### Searching among crystals that contain silicon for a given density of states near the Fermi level

Here we search 10 crystals that contain silicon for a density of states near the Fermi level of 0.194 states/eV per atom, allowing 0.020 states/eV per atom either way. Every calculation is an r2SCAN+D3(BJ) run in GPAW, made for one candidate before moving on.

For each candidate the mean nearest-neighbour distance has been calculated before, and the values are listed in the table.

| candidate | mean nearest-neighbour distance (Å) |
|---|---|
| ZnSiN2 (P-6m2) | 1.80 |
| SiAs2C (Pmn2_1) | 1.98 |
| Zn2Si (antifluorite) | 2.51 |
| SiP2C (Pmn2_1) | 1.89 |
| MgSiAs2 (P3m1) | 2.37 |
| BaAlSi (P-6m2) | 2.85 |
| Be2Si (antifluorite) | 2.28 |
| Cd2Si (antifluorite) | 2.76 |
| BaSi2 (P6/mmm) | 2.74 |
| MgSiSb2 (P3m1) | 2.60 |

Earlier results for crystals that contain silicon show that those with a larger mean nearest-neighbour distance mostly have a higher density of states near the Fermi level. We use this to guide the choice. The first candidate is MgSiAs2, whose density of states near the Fermi level comes out at 0.124 states/eV per atom. That is too low, so we turn to a crystal with a larger mean nearest-neighbour distance: Zn2Si, whose mean nearest-neighbour distance is 2.51 Å. It gives 0.188 states/eV per atom. This is the crystal we were looking for, so the search ends here.